**Which of the crystals of two elements has the wanted effective electron mass**

This search looks among 14 crystals of two elements for one with an effective electron mass of 0.93 mₑ, within 0.03 mₑ. Candidates are calculated one by one with PBE in ABINIT. The crystal structures were relaxed beforehand with another method, PBEsol.

Earlier calculations report the band gap for all candidates. The values are collected in the following table.

| candidate | band gap (eV) |
|---|---|
| CdS (zinc blende) | 1.13 |
| SnO2 (I4_1/amd) | 1.57 |
| BP (zinc blende) | 1.23 |
| SiC (R3m) | 1.96 |
| ZnS (zinc blende) | 2.21 |
| GaP (zinc blende) | 1.58 |
| Li3Sb (Fm-3m) | 0.72 |
| SnO2 (C2/c) | 1.23 |
| TiO2 (Fd-3m) | 3.38 |
| Y2O3 (P-3m1) | 4.25 |
| HfO2 (Pca2_1) | 4.49 |
| CdTe (zinc blende) | 0.75 |
| SiO2 (P3_221) | 5.85 |
| BP (wurtzite) | 1.00 |

Among crystals of two elements, a larger band gap mostly goes with a larger effective electron mass. This follows from earlier results and guides the search. The first candidate is BP (zinc blende). Its effective electron mass comes out at 0.31 mₑ. This is under the target. Next is TiO2, with a larger band gap of 3.38 eV. The result is 0.94 mₑ. This matches the target of 0.93 mₑ. The search stops with this crystal.